**Locating a target lattice parameter a for Ti2TaCu3 (P3m1) by scanning the pressure**

The target is a lattice parameter a of 2.74 Å (within 0.01 Å) for Ti2TaCu3 (P3m1). Calculations with EAM in LAMMPS 22 Jul 2025 locate the required pressure. The accessible settings are limited to 0, 5, 10 and 15 GPa.

At 0 GPa, the initial calculation yields 2.82 Å. Because pressure usually shortens the lattice parameters, a result that is too high points to 10 GPa as the next setting. This run gives 2.74 Å. This value is within the tolerance, and the search stops here after two runs.